At which biaxial strain in the (0001) plane does the volume per atom of Lu3Mn3Ga2Si (P-6) reach 18.224 Å³, within 0.030 Å³? We answer this with PET-OMat-S calculations in UPET. The choice is limited to -3, -2, -1 and 0 %, the only settings at which runs can be made.

The search begins at 0 %, which gives 18.296 Å³. So far the result is too high. We know that stretching a crystal usually gives it more volume, so we move to -1 % and get 18.131 Å³. The target of 18.224 Å³ lies between the results for -1 % and 0 %, yet both miss the tolerance. We therefore report 0 %, the closer one, with 18.296 Å³. Drawing a line between the two results, we would reach the target near -0.4 %.